Calculations with BLYP in Quantum ESPRESSO were run for WMoTe2Se2 (P3m1) to find the strain along [1-100] under uniaxial stress giving a minimum direct gap of 1.193 eV, within 0.004 eV. Structural relaxation had been carried out earlier with PBE+D3(BJ), and the relaxed structures were used as given. Only the settings -2.4, -1.6, -0.8 and 0 % were accessible to the calculations.

The search began with a run at 0 % and a result of 1.165 eV. The opening run sat at one end of the range of settings, and its result was too low. That left settings on one side only, and the run at −1.6 % that followed gave 1.224 eV. A linear estimate from the last two runs put the target at about −0.76 %, so we ran at −0.8 %, the closest setting available. It gave 1.195 eV. The search ended at −0.8 %, where the result of 1.195 eV met the target. It had taken three runs.